Which of 14 crystals that contain iron has a density of 7.324 g/cm³, within 0.200 g/cm³? I worked through them one at a time with WC calculations in SIESTA.

Here are the candidates with their known mean atomic mass:

| candidate | mean atomic mass (u) |
|---|---|
| Sr2TaFeO6 (P4/mmm) | 51 |
| KFe2BiAs (I4mm) | 87 |
| FeNi (CsCl type) | 57 |
| FeCu (P4/mmm) | 60 |
| FePtB2 (Pmc2_1) | 68 |
| FeN (zinc blende) | 35 |
| Li2FeCoP2 (P-4m2) | 32 |
| Fe3Co2Ni (P4/mmm) | 57 |
| AlFe3C (Pm-3m) | 41 |
| Zr2V3Fe (R-3m) | 65 |
| FeSe2 (Pnnm) | 71 |
| Al2FeCo3 (P-3m1) | 48 |
| FeCu2SnS4 (Fmm2) | 54 |
| Sc2FeRuO6 (R3) | 34 |

In earlier results for crystals that contain iron, the ones with a higher mean atomic mass mostly had a higher density, which is what I used here.

The first candidate is Al2FeCo3, and its density comes out as 7.032 g/cm³. The value is too low, so FeCu2SnS4 is tried next for its higher mean atomic mass of 54 u. It gives 4.586 g/cm³. That result for FeCu2SnS4 goes against the trend, so the mean atomic mass alone doesn't decide it. I continued from this point. To bring the value up, FeSe2 is chosen for its higher mean atomic mass (71 u). Result: 7.233 g/cm³. This is the one, and the search ends here.